Searching crystals of space group Immm that contain oxygen for a target transverse speed of sound

This section searches 11 crystals of space group Immm that contain oxygen for one whose transverse speed of sound is 5.103 km/s, within 0.070 km/s. Each candidate is calculated in turn with PBEsol in VASP.

Earlier calculations give the following volume per atom for each of the candidates.

| candidate | volume per atom (Å³) |
|---|---|
| Ca2PdO3 | 12.93 |
| Hf3SnO8 | 12.33 |
| Ba2PdO3 | 16.97 |
| K2MgO2 | 17.92 |
| Mg4ZnO5 | 9.42 |
| HfSiSn2O8 | 11.16 |
| HfSn3O8 | 12.28 |
| Ge3SnO8 | 10.13 |
| Sr2PdO3 | 14.81 |
| Li2PtO2 | 10.40 |
| Ca2CuO3 | 12.27 |

Since earlier results for crystals of space group Immm that contain oxygen show that those with a larger volume per atom mostly have a lower transverse speed of sound, the volume per atom of each candidate offered a guide to where its transverse speed of sound would lie.

1. For the first candidate, Li2PtO2, the calculated transverse speed of sound is 2.479 km/s.
2. The result lies below the target. The next candidate therefore has a smaller volume per atom: Mg4ZnO5, at 9.42 Å³, which gives 5.123 km/s.

This matches the target of 5.103 km/s, so the search stops with this crystal.